Tuning HfB2 (P6/mmm) to a chosen volume per atom by varying the pressure

The question here is at which pressure the volume per atom of HfB2 (P6/mmm) reaches 9.34 Å³, within 0.03 Å³. We answer it with PBEsol calculations in VASP. Runs can be done at 0, 4, 8, 12 and 16 GPa, but not at any setting in between or beyond.

A first calculation at 0 GPa yields 9.73 Å³. Physics helps here: pressure lowers the volume per atom. As the current value is too high, we move to 4 GPa. The result is 9.59 Å³.

Drawing a straight line through the last two points puts the target near 11.1 GPa, so we run at 12 GPa, the closest setting available, and get 9.33 Å³. This lies within the tolerance, and we stop here after three runs.